Among 12 crystals that contain hafnium, we look for one whose band gap lies within 0.200 eV of 5.730 eV. The calculations use Quantum ESPRESSO at the TPSS level, one candidate at a time. The geometries used here were obtained from an earlier relaxation with r2SCAN.

Each candidate's mean atomic mass has already been determined and is shown in the following table.

| candidate | structure | mean atomic mass (u) |
|---|---|---|
| Zr3HfO8 | P1 | 48.3 |
| HfSiC2 | P6_3mc | 57.6 |
| ZrHfTi2N4 | Cmmm | 52.7 |
| Zr3HfS8 | P1 | 59.1 |
| HfSi2O6 | C2 | 36.7 |
| HfTiO4 | P4/nbm | 48.4 |
| Hf4Nb2CN5 | P-3m1 | 81.8 |
| SrHfAl2O6 | P4/mmm | 41.6 |
| HfVO4 | P-4m2 | 48.9 |
| HfS | WC type | 105.3 |
| Hf4Ta2CN5 | P-3m1 | 96.5 |
| LaHfNO2 | Pmma | 72.7 |

The search draws on a trend seen in earlier results for crystals that contain hafnium, where a higher mean atomic mass mostly comes with a smaller band gap. The calculation for Hf4Nb2CN5, the first candidate, yields a band gap of 0.000 eV. The last result is short of the target, so the search moves to HfSi2O6, which has a lower mean atomic mass (36.7 u). It returns 5.691 eV. The value is close enough to 5.730 eV, so this is the crystal required.